The task is to find, among 15 crystals of space group F-43m, one whose elastic constant C11 is 219 GPa to within 9 GPa. Each candidate is calculated in turn with MACE-MPA-0 in MACE. Before the search, we gather the volume per atom of each candidate from earlier calculations into a table.

```
candidate   volume per atom (Å³)
MgGa4CdO8                  11.35
CaNdMg4                    27.95
SiPb6O8                    21.05
LuZnAlPd                   17.56
ZnCoRuGe                   12.97
CaLiZn2                    18.90
LaNbAlPbO6                 12.44
AlCoCuRu                   12.65
InNi2Cu                    13.50
BaNaCePO6                  12.97
NaLiTi4O8                  11.33
InAgAu2                    18.99
NbCo4W                     12.37
TiNbNi4                    12.91
AlNiCuRu                   12.54
```

Earlier calculations on crystals of space group F-43m show that the elastic constant C11 mostly decreases as the volume per atom increases. This rule, which we apply only to crystals of space group F-43m, guides the choice.

The first candidate is SiPb6O8, and its elastic constant C11 comes out as 48 GPa.

We are below the target, so we move to AlCoCuRu, with a smaller volume per atom of 12.65 Å³. Its result is 222 GPa.

Since this crystal meets the target, the search is finished after two runs.